The question addressed here is what strain along [100] under uniaxial stress gives TaNO (P2_1/c) a minimum direct gap of 3.52 eV, to within 0.01 eV. Each step is a calculation with HSE06@PBE, carried out in GPAW 26.7.0. Geometry relaxation was done separately with PBE, and the resulting structures were used as they stood. The available settings are limited to 0, +1, +2 and +3 %.

Run 1 is at +2 % and gives 3.59 eV.

The value is above the target. With only one point the direction is unclear, so +1 % is tried next, giving 3.55 eV.

The last two runs, joined by a straight line, point to about +0.3 %. Taking the nearest available setting, 0 %, gives 3.52 eV.

The value is accepted, being within the tolerance, and the search ends.